## Screening crystals that contain zinc by elastic constant C33

Target: an elastic constant C33 of 191.2 GPa, within 10.0 GPa. Candidates: 14 crystals that contain zinc. Method: MACE-MPA-0 in MACE, one calculation per candidate. The table below shows each candidate's mean nearest-neighbour distance, as found in earlier calculations.

\begin{tabular}{lr}
\hline
candidate & mean nearest-neighbour distance (Å) \\
\hline
Zn2Cd4Se5S (P3m1) & 2.5670 \\
MgHfZnSiO6 (R3) & 1.8909 \\
Mn2ZnFeC (P4/mmm) & 2.0741 \\
Y3Zn2Au (P4/mmm) & 3.0982 \\
ZnSi2GeN4 (I-4) & 1.8740 \\
Zn2GaPN4 (I-4) & 1.8032 \\
Mn3Zn2Al (P4/mmm) & 2.6209 \\
Mg2Zn2Te3Se (R3m) & 2.6726 \\
Ca2MgZn2O5 (R3m) & 2.0507 \\
ZnCdHgS3 (P3m1) & 2.4657 \\
Zn2Co6BN (P4/mmm) & 2.0191 \\
Ca2Zn5Ni5 (P-3m1) & 2.5637 \\
CaZnCd2O4 (P3m1) & 2.1446 \\
Zn6CdO7 (R3m) & 2.0116 \\
\hline
\end{tabular}

In earlier results for crystals that contain zinc, a lower elastic constant C33 mostly came with a larger mean nearest-neighbour distance, so the mean nearest-neighbour distance serves as a guide.

For the first candidate, Zn2Cd4Se5S, the calculated elastic constant C33 is 88.5 GPa. Too low, so the next pick has a smaller mean nearest-neighbour distance. That is CaZnCd2O4, at 2.1446 Å, and it comes out at 104.4 GPa. The result is below the target. Moving to a smaller mean nearest-neighbour distance, we try ZnSi2GeN4 (1.8740 Å), which gives 178.1 GPa. The last two results, taken on a straight line, suggest a mean nearest-neighbour distance of roughly 1.8259 Å. Nearest to that among the rest is Zn2GaPN4 (1.8032 Å), giving 192.6 GPa. This is the crystal we were looking for, found after four runs.